Finding the right strain along [001] under uniaxial stress for a chosen band gap in Si3GeO8 (Pmmm)

We look for the strain along [001] under uniaxial stress that gives Si3GeO8 (Pmmm) a band gap of 6.894 eV, within 0.008 eV. Each run is a PBE0@PBE calculation in GPAW 26.7.0. The structures themselves were not relaxed here. That was done before, with PBEsol. Runs were possible at a fixed set of settings only. These were -1.5, -1, -0.5 and 0 %.

The search begins at 0 %, with a result of 6.739 eV. With -1 %, the value is 6.844 eV. This setting comes next because the first run, at one end of the range, gave a value that was too low. Only one side was left to try. A straight line through the last two runs hits the target at about -1.48 %. The nearest available setting is -1.5 %. It gives 6.896 eV. The target is reached, and the search ends after three runs.